**Finding the share of Al replaced by Sc that gives AlAgO2 (R-3m) the refractive index at 193 nm we want**

Here is how I looked for the share of Al replaced by Sc that brings the refractive index at 193 nm of AlAgO2 (R-3m) to 1.48, within 0.04. All runs used r2SCAN in VASP. The setup allows runs at 0, 33.3, 66.7 and 100 %, but not at any other setting.

The first run, at 66.7 %, gave 1.40. Since the value was too low and a single run gives no direction, I tried 100 % next and got 1.61. Neither of the adjacent settings 66.7 % and 100 % gets within the tolerance, although 1.48 lies between what they give. The best of them is 66.7 %, with 1.40. By linear interpolation the target would be reached at about 79 %, which is not one of the available settings.